Screening films that contain tantalum for a specified surface energy

The task is to find, among 12 films that contain tantalum, a crystal with a surface energy of 2.63 J/m² within 0.09 J/m². We use LDA in Quantum ESPRESSO and treat the candidates one by one. The following table gives, for every candidate, the mean nearest-neighbour distance known from earlier calculations.

```
candidate      crystal structure    film  mean nearest-neighbour distance (Å)
TaNbN2(11-20)              P-6m2   8.8 Å                               2.1267
Ta2NbN3(010)                Ima2   8.9 Å                               2.0180
TaNO(001)                 P2_1/c  10.1 Å                               1.9593
TaMoN2(10-10)              P-3m1   4.9 Å                               2.0936
Ta2Si(101)                I4/mcm   9.7 Å                               2.5480
TaW3(110)                  Fm-3m   4.5 Å                               2.5962
LiTaO3(11-20)                R3c   7.6 Å                               1.8878
Ta5VC6(100)                 C2/m  19.8 Å                               2.1321
TaAs(100)                 I4_1md   6.8 Å                               2.5348
Ta2VC3(001)                 Immm  13.7 Å                               2.1116
TaRuO4(100)                 Cmmm  12.8 Å                               1.9364
LaTaO4(001)               P2_1/c  11.4 Å                               1.9791
```

For films that contain tantalum, previous results indicate that mean nearest-neighbour distance and surface energy mostly rise together, so that a larger mean nearest-neighbour distance points to a higher surface energy. This serves as a guide in the search.

We take TaMoN2(10-10) first and obtain a surface energy of 2.39 J/m². Too low a value calls for a larger mean nearest-neighbour distance. With 2.1321 Å, Ta5VC6(100) fits, and its calculation yields 1.72 J/m². Here Ta5VC6(100) departs from the expected trend and moves away from the target, so more than the mean nearest-neighbour distance matters. The search continues. We are below the target and move to TaAs(100), whose mean nearest-neighbour distance of 2.5348 Å is larger. This gives 2.62 J/m². With this crystal the search reaches its goal. It takes three runs in all.